Which of 12 crystals that contain zinc reaches an elastic constant C44 of 40.7 GPa, within 1.0 GPa? We compute candidates one by one using LDA in CP2K. Earlier calculations give the volume per atom for each candidate, listed in the table below.

| candidate | structure | volume per atom (Å³) |
|---|---|---|
| HgZnTe2 | P3m1 | 30.5 |
| ZnHgSe2 | P6_3mc | 24.8 |
| ZnSnTeSe | P4/mmm | 24.1 |
| Zn3CdO4 | P-4m2 | 12.5 |
| YZn | CsCl type | 21.0 |
| ZnSnAsP | P3m1 | 22.9 |
| ZnCo3C | Pm-3m | 9.8 |
| ZnI2 | P4_2/nmc | 34.1 |
| ZnTe | wurtzite | 27.3 |
| ZnGeSb2 | I-42d | 27.3 |
| Zn4Te3Se | P-43m | 25.9 |
| ZnCuAgGeS4 | I-4 | 19.0 |

Within crystals that contain zinc, earlier results show that a larger volume per atom mostly means a lower elastic constant C44. The search relies on this rule for these crystals only. We begin the search at HgZnTe2, which yields 15.7 GPa. Since the value is too low, we try ZnSnTeSe, which has a smaller volume per atom (24.1 Å³). Result: 17.8 GPa. We need a higher value and turn to ZnCuAgGeS4, with a smaller volume per atom of 19.0 Å³. It returns 41.3 GPa. This crystal is the one the search looks for, so it stops here.